## On the choice of share of Ge replaced by Si for a given band gap of Ge2N2O (Cmc2_1)

This search seeks the share of Ge replaced by Si for which Ge2N2O (Cmc2_1) has a band gap of 2.6 eV, with a tolerance of 0.1 eV. Each run is a PBE calculation performed in GPAW. Calculations are available only at the following settings: 0, 25, 50, 75 and 100 %.

A first calculation is made at 100 % and returns 4.9 eV. The initial calculation was made at an extreme setting and produced a value above the target. This leaves only settings on one side, and the search proceeds to 75 %, for which the result is 4.1 eV. A straight line through the last two results reaches the target at about 28 %. The nearest available setting, 25 %, gives 3.1 eV. The previous step went the right way without going far enough. A run at 0 %, beyond it, yields 2.6 eV. The target of 2.6 eV is thereby met within the tolerance, and the search stops here.